**The band gap of Al4Te2SeS (P3m1) as a function of pressure, and where it hits the target**

The aim is to find the pressure at which Al4Te2SeS (P3m1) has a band gap of 0.60 eV, to within 0.01 eV. The runs use LDA in FLEUR. These calculations start from structures that had already been relaxed with PBE+D3(BJ). Only the settings 0, 0.5, 1 and 2 GPa are available, so the search is limited to these values.

The search opens with a run at 0 GPa, which gives 0.82 eV. The value from the first run, made at the extreme setting, is too high. With only one direction left, we take 1 GPa next. The result is 0.69 eV.

A straight line through the last two runs reaches the target at about 1.69 GPa. The nearest available setting is 2 GPa, which gives 0.60 eV. The value lies within the tolerance of the target, so no further runs are needed.